The task was to find the thickness of a film with (001) faces that brought the density of states near the Fermi level of SiC (rock salt) to 0.182 states/eV per atom, within 0.010 states/eV per atom. Calculations were done with r2SCAN in GPAW. Structural relaxation had been done separately, with PBE. Runs were possible only at 4.1, 8.1, 12.2 and 16.2 Å.

At 8.1 Å, the first result was 0.267 states/eV per atom.

As the value was too high and the direction unclear, we made a second run at 16.2 Å. The result was 0.186 states/eV per atom.

That result lay close enough to the target of 0.182 states/eV per atom, so no further runs were made.